Locating a target value of defect formation energy among point defects in crystals that contain titanium

This section describes a search among 12 point defects in crystals that contain titanium for a defect formation energy of 3.464 eV (tolerance 0.200 eV). Candidates were calculated sequentially with MACE-MPA-0 in MACE. The following table lists, for each candidate, the outward shift of the neighbours established in earlier calculations.

| candidate | crystal structure | defect | mean outward shift of neighbours (Å) |
|---|---|---|---|
| Ti3TaSi4 | Pmmm | Si vacancy (site 2 of 2), cell of 31 atoms | -0.041 |
| HfTiN | Pmn2_1 | Ti vacancy, cell of 23 atoms | 0.086 |
| TiIr3O8 | P2/m | O vacancy (site 2 of 4), cell of 23 atoms | 0.010 |
| ZrHfTi2O8 | Cmm2 | O vacancy (site 4 of 4), cell of 23 atoms | 0.221 |
| Ti2AlN | P6_3/mmc | Al-on-Ti antisite, cell of 32 atoms | -0.039 |
| TiNbAl2Ru4 | R-3m | Ru-on-Nb antisite, cell of 32 atoms | -0.030 |
| ZrTiO4 | P2/c | O vacancy (next to 1 Ti and 2 Zr), cell of 35 atoms | 0.104 |
| Ti2AlCu | P4/mmm | Cu vacancy, cell of 31 atoms | -0.002 |
| Sr2ZrTiO6 | I4/m | Sr vacancy, cell of 29 atoms | 0.075 |
| Ti2BrN2Cl | – | Cl-on-Br antisite, sheet, cell of 24 atoms | -0.018 |
| BaTi2PbO6 | Imm2 | O vacancy (site 3 of 3), cell of 29 atoms | 0.101 |
| HfTiCN | P4/mmm | C vacancy, cell of 31 atoms | 0.098 |

The choice of the next candidate draws on earlier results for point defects in crystals that contain titanium, in which a larger outward shift of the neighbours was mostly accompanied by a higher defect formation energy. The first candidate is the O vacancy in BaTi2PbO6, for which the defect formation energy comes out at 4.956 eV. Since the result is too high, a candidate with a smaller outward shift of the neighbours was selected, namely the Sr vacancy in Sr2ZrTiO6 (0.075 Å), which gives 7.961 eV. Contrary to the expected trend, the Sr vacancy in Sr2ZrTiO6 moves the result away from the target, so the outward shift of the neighbours cannot be the sole guide. As the result exceeds the target, we turned to the Si vacancy in Ti3TaSi4, whose outward shift of the neighbours is smaller (-0.041 Å). The calculated value is 1.864 eV. A linear estimate from the two most recent results places the target near an outward shift of the neighbours of -0.011 Å. The nearest remaining candidate is the Cl-on-Br antisite in Ti2BrN2Cl, with -0.018 Å, which yields -0.399 eV. That the Cl-on-Br antisite in Ti2BrN2Cl lies further from the target than expected shows that the outward shift of the neighbours is not all that matters. Since the result is too low, a candidate with a larger outward shift of the neighbours was selected, namely the O vacancy in TiIr3O8 (0.010 Å), which gives 3.375 eV. At 3.375 eV, the O vacancy in TiIr3O8 fulfils the target of 3.464 eV, and the search ends after five runs.